The aim is to find the shear strain between [001] and [110] at which ZnCd3S4 (P-43m) has a band gap of 1.34 eV to within 0.01 eV, using PBEsol in SIESTA. Only 0, +1.5, +3 and +4.5 % can be used as settings for the runs.

A first calculation at 0 % yields 1.38 eV. Starting from an extreme setting gave a value above the target. That leaves only the settings on one side, and +1.5 % comes next, at 1.34 eV. That falls within the tolerance, which ends the search after two runs.